The target is a mean nearest-neighbour distance of 2.240 Å ± 0.001 Å for NbN (WC type). The strain along [11-20] under uniaxial stress is varied, and each setting is evaluated with PET-OMat-S in UPET 0.3.1. Runs can be carried out at -3, -2, -1 and 0 % and at no other settings.

The search was started at −3 %, where a value of 2.228 Å was obtained. It is known that stretching a crystal usually moves its atoms apart. Because the current value is too low, −2 % was chosen next, and it yielded 2.234 Å. A linear estimate from the last two results places the target near −1.0 %. The closest available setting is −1 %, which gave 2.240 Å. This lies within the tolerance, and the search was completed.

The following table collects every run described in this section, ordered as they were made.

| strain (%) | mean nearest-neighbour distance (Å) |
|---|---|
| −3 | 2.228 |
| −2 | 2.234 |
| −1 | 2.240 |